For Li3BiS3 (R3c), we need the pressure at which its minimum direct gap comes to 2.375 eV within 0.030 eV. We find it with PBE runs in FLEUR. Prior to these calculations, each structure was relaxed using PBEsol. We can run at 0, 5, 10, 15 and 20 GPa only.

The first run, at 15 GPa, gives 2.286 eV.

This lies below the target. A second run at 5 GPa sets the direction and gives 2.547 eV.

Linearly, the last two runs point to about 11.6 GPa. Running at 10 GPa, the nearest available, yields 2.387 eV.

Since this falls within the tolerance, no further run is needed.